Aim of this experiment: find the share of Hf replaced by Zr that brings the formation energy of Hf3N4 (Fd-3m) to -1.7969 eV/atom (tolerance 0.0070 eV/atom). Method: PBEsol, as implemented in VASP. For this question, only the settings 0, 16.7, 50, 83.3 and 100 % are open to us in the runs.

We start at 100 % and obtain -1.6604 eV/atom. Because the opening run was made at an extreme setting and already gave a value that is too high, the search can only move in one direction. We continue with 50 %, which yields -1.7370 eV/atom. Drawing a straight line through the last two results, we expect the target near 11 %. The closest setting we can use is 16.7 %. It gives -1.7657 eV/atom. Since the last step moved toward the target but fell short, we continue in the same direction to 0 %, which yields -1.7930 eV/atom. This lies within the tolerance around the target of -1.7969 eV/atom, so the search ends after four runs.